## Picking out one of the crystals of four elements by its degree of spin polarisation near the Fermi level

The aim is to find, among 11 crystals of four elements, a crystal whose degree of spin polarisation near the Fermi level is 32.9 % to within 3.0 %. Each candidate is calculated in turn with PBEsol using GPAW.

For each candidate, the mean nearest-neighbour distance is known from previous calculations and is shown below.

```
candidate           mean nearest-neighbour distance (Å)
ZnCrFeHg (P4mm)                                   2.613
TiTlSeO (Pmm2)                                    2.311
Rb2KVF6 (Fm-3m)                                   2.235
LuFe2B2C (I4/mmm)                                 1.847
CoNiSiGe (Pmm2)                                   2.352
MnNiRhSn (F-43m)                                  2.647
VAl2BiO6 (R3)                                     1.941
Ba2VSiS6 (P-3m1)                                  2.512
CaLa2CrO6 (R-3)                                   2.039
MnAgPtPb (F-43m)                                  2.846
Ti2Cu5AgMo2 (P4mm)                                2.575
```

For crystals of four elements, earlier results show that the degree of spin polarisation near the Fermi level is mostly lower where the mean nearest-neighbour distance is larger, so the search follows that trend. The search begins with CaLa2CrO6, for which the degree of spin polarisation near the Fermi level is 100.0 %. Being too high, this calls for a candidate with a mean nearest-neighbour distance that is larger. ZnCrFeHg, at 2.613 Å, gives 53.3 %. That is too high, so the next candidate should have a mean nearest-neighbour distance that is larger: MnAgPtPb, with 2.846 Å. It gives 23.1 %. Being too low, this calls for a candidate with a mean nearest-neighbour distance that is smaller. MnNiRhSn, at 2.647 Å, gives 31.7 %. The calculation for MnNiRhSn gives 31.7 %, which satisfies the target, and the search ends after four runs.